The aim is to find, among 11 crystals of space group Fm-3m that contain oxygen, one with a density of 6.090 g/cm³ ± 0.100 g/cm³. Candidates are calculated one by one with PET-OMat-S+D3(BJ) in UPET. The mean atomic mass of each candidate is already known. It is listed below.

```
candidate,mean atomic mass (u)
Ba2ZrTiO6,51.0
Sr2CdWO6,56.7
Ba2YNbO6,55.2
Sr2NbGaO6,43.4
Sr6GeO8,48.4
Sr2TaGaO6,52.2
Ba2MnWO6,60.9
Ba2ScNbO6,50.9
BaSrHf2O6,67.8
SrCaTi2O6,31.9
Ba2BiSbO6,70.1
```

For crystals of space group Fm-3m that contain oxygen, a higher mean atomic mass mostly goes with a higher density. The choice of candidate follows this.

First candidate: Sr2CdWO6. Result: 6.608 g/cm³. The value is above the target, so we pick a lower mean atomic mass. Ba2ZrTiO6 has 51.0 u and gives 6.116 g/cm³. This crystal matches the target. No further candidates are needed.